This part of the report searches for the share of Ga replaced by Al that gives GaP (wurtzite) a density of 2.3 g/cm³, within 0.1 g/cm³, based on calculations with PBE in VASP 6.6.1. Only the settings 0, 33.3, 66.7, 83.3 and 100 % were available for the runs.

The search begins at 66.7 %, where the result is 2.9 g/cm³. Because the value is too high and the direction is not yet known, the next run was made at 100 %, and it gives 2.3 g/cm³. Since this result lies within the tolerance, the search was complete after two runs.